Search over share of In replaced by Al for a chosen band gap of GaInP2 (Cm)

This search looks for the share of In replaced by Al that brings the band gap of GaInP2 (Cm) to 0.973 eV, to within 0.008 eV, using r2SCAN calculations in the unnamed plane-wave code. Only the settings 0, 33.3, 66.7 and 100 % are supported for runs.

The initial run is made at 0 % and gives 0.809 eV. Only settings on one side of the first run remain, since that run sat at the end of the range and fell below the target. Running 66.7 % gives 0.860 eV. The last step went the right way but not far enough. The next run goes further, to 100 %, and gives 0.975 eV. That lies within the tolerance, which ends the search.

Each run mentioned so far is listed below, ordered by the time it was made.

| share replaced (%) | band gap (eV) |
|---|---|
| 0 | 0.809 |
| 66.7 | 0.860 |
| 100 | 0.975 |